### Searching crystals that contain sulfur for a given band gap

This section searches 10 crystals that contain sulfur for a band gap of 1.340 eV, with a tolerance of 0.100 eV. The calculations use HSE06@PBE in GPAW and proceed candidate by candidate. The crystal structures had been relaxed beforehand with a different method, PBE. The mean atomic mass of every candidate is already known. The table lists it.

| candidate | structure | mean atomic mass (u) |
|---|---|---|
| MgCd3Se2S2 | Cmm2 | 72.95 |
| BaSrSO | R3m | 68.25 |
| Zn5Te2Se2S | Cm | 77.21 |
| SrLiSbS3 | P2_1/c | 52.08 |
| Mg4TeSeS2 | P3m1 | 45.99 |
| BaCSNCl | P2_1/m | 46.17 |
| Zn3Se2S | Imm2 | 64.36 |
| Ge3PbTe2SeS | Pm | 98.92 |
| Pb12TeSeS10 | C2/m | 125.57 |
| Mg2Hg4SeS5 | P3m1 | 90.85 |

Among crystals that contain sulfur, a higher mean atomic mass has in earlier results mostly gone together with a smaller band gap. The search draws on this tendency.

1. A first calculation for Zn3Se2S gives a band gap of 2.355 eV.
2. The next candidate, Mg2Hg4SeS5, has a higher mean atomic mass of 90.85 u, since the last result was too high. It gives 0.956 eV.
3. The straight line through the previous two results points to a mean atomic mass of about 83.58 u. The nearest candidate left is Zn5Te2Se2S, whose mean atomic mass is 77.21 u. The result is 1.714 eV.

The rule that guided the search, together with the results obtained, points to a mean atomic mass between 77.21 u and 90.85 u. No candidate that remains untried has a mean atomic mass in this range. The search therefore ends here without a result. Of the crystals computed, Zn5Te2Se2S came closest, with 1.714 eV.